Tuning the Fermi velocity of ZrN (rock salt) by varying the biaxial strain in the (001) plane

A value of the biaxial strain in the (001) plane is looked for at which the Fermi velocity of ZrN (rock salt) lies within 0.030 ×10⁵ m/s of 10.009 ×10⁵ m/s. The calculations are done in the unnamed code with PBEsol. It should be kept in mind that runs are possible at -3, -1.5, 0, +1.5 and +3 % and at no other settings.

A value of 10.303 ×10⁵ m/s is found in the first run, which is made at 0 %. So far the value is too high. One run is not enough to show which way to go, so the calculation is repeated at +1.5 %, giving 10.011 ×10⁵ m/s. This is within the tolerance, so the search is complete.